### Picking a crystal from the crystals of space group R3m by its mean nearest-neighbour distance

Question for this entry: which of the 11 crystals of space group R3m reaches a mean nearest-neighbour distance of 2.6725 Å (within 0.0300 Å)? Each candidate gets its own MACE-MPA-0 calculation in MACE. Candidates with their mean atomic mass, known in advance:

| candidate | mean atomic mass (u) |
|---|---|
| Zr3Hf2Pb5O15 | 76 |
| LaInTeO | 99 |
| CaCO3 | 20 |
| AgSnTeSe | 108 |
| SrHfO2 | 75 |
| SrZrO2 | 53 |
| Zn3Cd2Te3Se2 | 96 |
| SrTiO2 | 42 |
| ZnPbTeS | 108 |
| AlGaIn2As3N | 71 |
| Zr2AuRhSn2 | 120 |

Previous results for crystals of space group R3m link a higher mean atomic mass with a larger mean nearest-neighbour distance in most cases, and I choose the next candidate with that in mind. For Zn3Cd2Te3Se2, the first candidate, the result is 2.6250 Å. To bring the value up I chose AgSnTeSe, whose mean atomic mass of 108 u is higher. Its result is 2.9201 Å. Linear estimate: mean atomic mass about 98 u. Nearest remaining: LaInTeO, 99 u. Result: 2.6711 Å. That matches 2.6725 Å within tolerance, so I have my crystal.